## Adjustment of pressure to reach a set lattice parameter c for Si2GeN4 (R3m)

The aim was to find the pressure at which the lattice parameter c of Si2GeN4 (R3m) reached 13.76 Å, within 0.01 Å. This was determined by calculations with CHGNet 0.3.0 in the chgnet package. Only the settings 0, 2.5, 5, 7.5 and 10 GPa were open to calculation.

The search began at 0 GPa, where the calculation gave 13.87 Å.

It was known that pressure usually shortens the lattice parameters. As the value was too high, 5 GPa was chosen next, and it gave 13.76 Å. This lay within the tolerance, and no further settings were tried.